We look for a crystal among 14 crystals that contain beryllium whose formation energy is -0.7841 eV/atom, within 0.0300 eV/atom. The formation energy is calculated with PBEsol, using VASP 6.6.1, for one candidate after the other.

The table below lists the mean atomic mass of each candidate, which is already known.

\begin{tabular}{lrr}
\hline
candidate & structure & mean atomic mass (u) \\
\hline
Be2SiSnSb4 & I-4 & 81 \\
BeHg2PbTe4 & R3m & 141 \\
Be3CdSe2S2 & P3m1 & 45 \\
BePt2Si & Heusler & 107 \\
Be5HgTe6 & Cm & 84 \\
BeSnSe2 & R-3m & 71 \\
TaVBe2B2 & P-6m2 & 45 \\
KBe2BO3F2 & R32 & 17 \\
Zn3Be2TeS4 & R3m & 47 \\
Be3Cd3SeS5 & Cm & 50 \\
NaBeAgSnSe4 & I-4 & 72 \\
BeAu & CsCl type & 103 \\
BeCd2HgTe4 & Pmm2 & 118 \\
Zn2Be3Cd2S7 & R3m & 43 \\
\hline
\end{tabular}

Earlier results for crystals that contain beryllium show that those with a higher mean atomic mass mostly have a higher formation energy. We use this to guide the choice of the next candidate.

We begin with Be5HgTe6. Its formation energy comes out as -0.2863 eV/atom.

The value lies above the target. We therefore choose a crystal with a lower mean atomic mass, namely BeSnSe2 (71 u), which gives -0.2984 eV/atom.

That is too high. Moving to a lower mean atomic mass, we take Zn3Be2TeS4, whose mean atomic mass is 47 u. Its result is -0.7292 eV/atom.

Too high. The next choice is TaVBe2B2, with a lower mean atomic mass of 45 u, and it yields -0.6010 eV/atom.

Against the rule of thumb, TaVBe2B2 took us further from the target. The mean atomic mass is clearly not the only factor, so the search continues. Since the result is above the target, we look for a lower mean atomic mass. Zn2Be3Cd2S7, at 43 u, gives -0.7784 eV/atom.

That is close enough to -0.7841 eV/atom, and the search among the crystals is complete.